Among 11 crystals with the fluorite structure, which one has a degree of spin polarisation near the Fermi level of 94.3 % to within 3.0 %? I find out by calculating candidates one by one with PBEsol, in VASP 6.6.1. From earlier calculations, the candidates have the mean nearest-neighbour distances shown here.

| candidate | mean nearest-neighbour distance (Å) |
|---|---|
| CoNi2 | 2.290 |
| VO2 | 2.034 |
| CoRu2 | 2.392 |
| MnAl2 | 2.531 |
| SmH2 | 2.357 |
| CoAg2 | 2.554 |
| PrO2 | 2.319 |
| NiPt2 | 2.458 |
| TbH2 | 2.243 |
| CoCu2 | 2.347 |
| CrSi2 | 2.423 |

The choice is guided by a trend seen earlier for crystals with the fluorite structure. Where the mean nearest-neighbour distance is larger, the degree of spin polarisation near the Fermi level is mostly lower.

CoRu2 comes first and gives 14.2 %.

That is too low, so I turn to a crystal with a smaller mean nearest-neighbour distance: VO2, whose mean nearest-neighbour distance is 2.034 Å. It gives 100.0 %.

The value exceeds the target. Next comes TbH2, with a larger mean nearest-neighbour distance of 2.243 Å, and it gives 92.8 %.

This is the crystal I was looking for.